Which of 12 films with (100) faces has a minimum direct gap of 1.58 eV, within 0.20 eV? Runs with r2SCAN in the unnamed code test one candidate at a time.

Table: mean nearest-neighbour distance for each candidate, from earlier calculations.

```
candidate         crystal structure    film  mean nearest-neighbour distance (Å)
SiO2(100)                    rutile   8.5 Å                               1.7260
MgSn2Pb2Se5(100)               Imm2   8.3 Å                               2.7180
Zn2GeSnAs4(100)                 I-4  14.4 Å                               2.4525
Zn3Hg2Se5(100)                 Imm2   6.2 Å                               2.4551
GaIn3Te4(100)                 I-42m   8.3 Å                               2.8494
KAg2AsO4(100)                 I-42m   8.8 Å                               1.9659
LaAgSO(100)                  P4/nmm   4.1 Å                               2.3829
SrCaSb(100)                  I4/mmm   4.8 Å                               3.2129
Al2O3(100)                     C2/m  11.6 Å                               1.7829
TiWO5(100)                   Pmn2_1   5.7 Å                               1.7752
LiInO2(100)                I4_1/amd   4.3 Å                               2.1339
Ag3PSe4(100)                 Pmn2_1   7.8 Å                               2.3558
```

Guide for the search: in earlier results for films with (100) faces, the minimum direct gap is mostly smaller where the mean nearest-neighbour distance is larger. The search starts with SiO2(100). Result: 5.62 eV. Too high. So the next candidate has a larger mean nearest-neighbour distance. This is GaIn3Te4(100), at 2.8494 Å. Result: 0.86 eV. A linear estimate places the target near a mean nearest-neighbour distance of 2.6795 Å. The next candidate is MgSn2Pb2Se5(100) (2.7180 Å), the closest of those remaining, with a result of 1.30 eV. Below the target. Next candidate: Zn2GeSnAs4(100), with a smaller mean nearest-neighbour distance of 2.4525 Å. Result: 0.76 eV. The result for Zn2GeSnAs4(100) moved away from the target. This goes against the rule of thumb. So the mean nearest-neighbour distance is not all that counts. The search goes on. Since the value fell short of the target, the next candidate was chosen with a smaller mean nearest-neighbour distance. The calculation for Ag3PSe4(100) (2.3558 Å) yielded 1.84 eV. A straight line through the last two results puts the target at a mean nearest-neighbour distance of about 2.3791 Å. Of the candidates left, LaAgSO(100) comes nearest with 2.3829 Å, and it gives 1.75 eV. It matches 1.58 eV within the tolerance. The search ends with this crystal.